Sought here is the pressure at which ZnCu2GeSe4 (I-42m) attains a band gap of 0.44 eV, within 0.01 eV, as calculated with mBJ in VASP. Structural relaxation preceded the calculations and was done with PBE. Calculations can only be run at 0, 2, 4 and 6 GPa.

Starting at 0 GPa, the calculation yields 0.26 eV. A value that is too low, from a first run at an extreme setting, leaves settings on one side only. Next in line was 4 GPa, which gave 0.44 eV. This lies within the tolerance, and the search ends here.